**Screening of crystals of space group P-3m1 for a target electronic permittivity**

Among 8 crystals of space group P-3m1, a crystal with an electronic permittivity of 9.9 ± 0.3 is sought. Candidates are calculated one by one with PBEsol in Quantum ESPRESSO. All structures had been relaxed with PBE before these calculations. For each candidate, the band gap from earlier calculations is as follows.

| candidate | band gap (eV) |
|---|---|
| Cs3BrCl2 | 4.53 |
| Y2O3 | 4.08 |
| SrMg2N2 | 1.67 |
| Sc2GaN3 | 0.75 |
| La2O3 | 3.79 |
| Rb3BrCl2 | 4.27 |
| Sc2InN3 | 0.99 |
| Y2InN3 | 1.27 |

Trend for crystals of space group P-3m1 from earlier results: larger band gap, mostly lower electronic permittivity. The search follows this trend.

Starting with Y2InN3 gives 9.3. Below target, so the next choice is Sc2InN3, with a smaller band gap of 0.99 eV. It yields 9.7. This meets the target within the tolerance, and the search among the crystals ends here.